# Finding a wanted elastic constant C11 among crystals of space group P6_3mc that contain arsenic

The aim is to find which of 9 crystals of space group P6_3mc that contain arsenic has an elastic constant C11 of 54.2 GPa, within 4.0 GPa. The elastic constant C11 is calculated with PBEsol in VASP 6.6.1, one candidate at a time.

Values of the volume per atom for the candidates are known from earlier calculations and are collected below.

<table>
<tr><th>candidate</th><th>volume per atom (Å³)</th></tr>
<tr><td>CsSnAs</td><td>34.9</td></tr>
<tr><td>Ga4SbAs3</td><td>24.1</td></tr>
<tr><td>KSnAs</td><td>31.0</td></tr>
<tr><td>RbSnAs</td><td>32.8</td></tr>
<tr><td>CaAuAs</td><td>21.7</td></tr>
<tr><td>NaSnAs</td><td>27.0</td></tr>
<tr><td>MgAuAs</td><td>19.1</td></tr>
<tr><td>CaAlAsO</td><td>18.4</td></tr>
<tr><td>KMgAs</td><td>32.4</td></tr>
</table>

Among crystals of space group P6_3mc that contain arsenic, a larger volume per atom has mostly gone with a lower elastic constant C11 in earlier results, and the search makes use of this.

The calculation for KMgAs, the first candidate, gives 64.6 GPa. The result lies above the target, so the search turns to CsSnAs, whose volume per atom of 34.9 Å³ is larger. Its calculated value is 47.6 GPa. A straight line through the last two results places the target at a volume per atom of about 33.9 Å³. Of the remaining candidates, RbSnAs comes nearest, with 32.8 Å³, and it gives 52.6 GPa. This crystal meets the target of 54.2 GPa within the tolerance, and the search ends after three runs.